This part concerns Sr3Hf2SnO9 (P4/mmm). Using PBE calculations in SIESTA, I search for the pressure at which its minimum direct gap is 3.52 eV, give or take 0.02 eV. For the structures I used geometries previously relaxed with r2SCAN. Runs are possible only at 0, 2.5, 5 and 7.5 GPa, so the answer has to come from these settings.

I started at 0 GPa, which gives 3.26 eV. First run: extreme setting, value too low. Remaining settings lie on one side. Run at 5 GPa gives 3.53 eV. Since this is within the tolerance, no further runs were needed. Interpolated between my runs, a value of exactly 3.52 eV corresponds to roughly 4.81 GPa.